Finding a crystal with the required minimum direct gap among crystals that contain silicon

Task: among 10 crystals that contain silicon, identify one whose minimum direct gap is 4.232 eV to within 0.100 eV. The minimum direct gap is obtained with PBE calculations in CP2K 2026.2, one crystal at a time.

Each candidate's mean atomic mass is already available and is listed here.

```
candidate  structure  mean atomic mass (u)
TiSiO4        Pmc2_1                 23.32
ZrSiN2O           Cm                 32.66
Si6PbC7        I-4m2                 32.84
LuNbSi2O8      I-4m2                 37.67
SiGeO4            Cc                 27.45
SiPbO4        C222_1                 49.88
Si5GeN8         R-3m                 23.22
SiO2              P1                 20.03
ZrSiN2O           Cc                 32.66
Cd2SiGeO6         R3                 42.15
```

We are guided by earlier results for crystals that contain silicon: where the mean atomic mass is higher, the minimum direct gap is mostly smaller.

Starting with ZrSiN2O (Cc), the calculated minimum direct gap is 3.295 eV.

Too low. We therefore take SiGeO4, whose mean atomic mass is lower (27.45 u), and obtain 4.248 eV.

That matches the target within the tolerance, and the search is complete after two runs.